# Among point defects in crystals that contain zirconium, one crystal with the wanted substitution energy

Among 13 point defects in crystals that contain zirconium, the search is for a crystal with a substitution energy of 9.3 eV, allowing 0.2 eV. Each candidate's substitution energy is computed in turn with HSE06 in the unnamed plane-wave code. Previous calculations have established the distance to the site's neighbours of all the candidates, which are summarised in the table below.

```
candidate    crystal structure                      defect  mean distance to neighbours (Å)
ZrAg5                   P4/mmm  Cd-doped, cell of 24 atoms                           3.0072
Zr2PtIr3Si4              P-4m2  Hf-doped, cell of 30 atoms                           3.0997
ZrO2                    P2_1/c  Bi-doped, cell of 48 atoms                           2.2556
Zr4O                       R-3   C-doped, cell of 30 atoms                           2.2604
ZrHfSbAs                P6_3mc  Ti-doped, cell of 32 atoms                           2.7360
ZrPdAs                   P-62m  Nb-doped, cell of 27 atoms                           2.9441
Sc9ZrIn2                P4/mmm   Y-doped, cell of 24 atoms                           3.2614
Zr6In2Co                 P-62m  Hf-doped, cell of 27 atoms                           3.2165
ZrTe                   WC type  Ta-doped, cell of 36 atoms                           2.8583
ZrCo2Si2                I4/mmm  Bi-doped, cell of 25 atoms                           2.9900
ZrHfSn                   P-62m  Ti-doped, cell of 27 atoms                           2.7729
Zr2InN                P6_3/mmc   C-doped, cell of 32 atoms                           2.2704
LiZrAlPd                 F-43m  Na-doped, cell of 32 atoms                           2.8020
```

Previous results for point defects in crystals that contain zirconium reveal that the distance to the site's neighbours and the substitution energy tend to move in opposite directions, those with a larger distance to the site's neighbours mostly having a lower substitution energy. This helps to narrow the search.

Beginning with Hf-doped Zr2PtIr3Si4, the substitution energy is found to be 0.4 eV. Too low, then. Moving to a smaller distance to the site's neighbours leads to C-doped Zr4O (2.2604 Å), for which the calculation returns 3.8 eV. The result falls short of the target, and the search turns to a smaller distance to the site's neighbours. The choice is Bi-doped ZrO2, at 2.2556 Å, which yields 9.2 eV. That matches the target of 9.3 eV, so this crystal is the one being looked for.